The question is which biaxial strain in the (0001) plane gives WSeS (P-6m2) a volume per atom of 19.46 Å³, within 0.03 Å³. It is answered by calculations with r2SCAN+D3(BJ), carried out in GPAW 26.7.0. Calculations are available only at the following settings: -1, -0.5, 0, +0.5 and +1 %.

Starting at 0 %, the result is 19.15 Å³.

Because stretching a crystal usually gives it more volume, a value that is too low points the search towards +0.5 %, where the result is 19.28 Å³.

Drawing a straight line through the last two results gives about +1.19 % for the target. The run is made at +1 %, the nearest available setting, and yields 19.44 Å³.

As this falls within the tolerance, the search is complete.

Below, the runs set out above are listed in full, in the order in which they were made.

```json
[
  {"strain (%)": 0, "volume per atom (Å³)": 19.15},
  {"strain (%)": 0.5, "volume per atom (Å³)": 19.28},
  {"strain (%)": 1, "volume per atom (Å³)": 19.44}
]
```